Among 9 crystals that contain mercury, we look for one with a longitudinal speed of sound of 3.143 km/s ± 0.030 km/s. Candidates are calculated one by one with PET-MAD-S 1.6 in UPET 0.3.1. Known mean nearest-neighbour distances of the candidates, from earlier calculations:

```json
[
  {"candidate": "Sr2HgPt", "structure": "R3m", "mean nearest-neighbour distance (Å)": 3.00},
  {"candidate": "Cd2Hg5S7", "structure": "R3m", "mean nearest-neighbour distance (Å)": 2.56},
  {"candidate": "MgHgS2", "structure": "P3m1", "mean nearest-neighbour distance (Å)": 2.49},
  {"candidate": "Hg4Te2SeS", "structure": "Cm", "mean nearest-neighbour distance (Å)": 2.67},
  {"candidate": "CdHgSeS", "structure": "Pmm2", "mean nearest-neighbour distance (Å)": 2.59},
  {"candidate": "HgCdSe2", "structure": "R3m", "mean nearest-neighbour distance (Å)": 2.66},
  {"candidate": "Hg4Se3S", "structure": "P-43m", "mean nearest-neighbour distance (Å)": 2.62},
  {"candidate": "Hg5Se2S3", "structure": "R3m", "mean nearest-neighbour distance (Å)": 2.60},
  {"candidate": "MgCdHgSe3", "structure": "P3m1", "mean nearest-neighbour distance (Å)": 2.62}
]
```

Since earlier results for crystals that contain mercury mostly pair a larger mean nearest-neighbour distance with a lower longitudinal speed of sound, the search is guided by the mean nearest-neighbour distance. The search starts with Sr2HgPt, which gives 2.753 km/s. Too low, so next a crystal with a smaller mean nearest-neighbour distance: HgCdSe2, at 2.66 Å. It gives 3.138 km/s. This matches the target of 3.143 km/s, so this crystal is the one sought. The search ends after two runs.